The target is a band gap of 1.21 eV, within 0.10 eV, among 10 crystals of space group I4_1/a. Each candidate's band gap is calculated in turn with r2SCAN+SOC in the unnamed plane-wave code.

Previous calculations provide the volume per atom for all candidates, as follows:

\begin{tabular}{lr}
\hline
candidate & volume per atom (Å³) \\
\hline
ZrHfO4 & 11.19 \\
BaMoO4 & 16.76 \\
SrMoO4 & 14.62 \\
CaMoO4 & 12.95 \\
MoPbO4 & 14.93 \\
HfTiO4 & 10.61 \\
HfGeO4 & 10.32 \\
AgTcO4 & 13.51 \\
SrWS4 & 26.44 \\
CaWS4 & 24.41 \\
\hline
\end{tabular}

Earlier results for crystals of space group I4_1/a show that those with a larger volume per atom mostly have a smaller band gap. I used this to choose the candidates.

For ZrHfO4, the first candidate, the result is 4.87 eV.

The result is above the target, so I took CaWS4, with a larger volume per atom of 24.41 Å³. It gives 1.16 eV.

This is the crystal I was looking for, so the search ends here.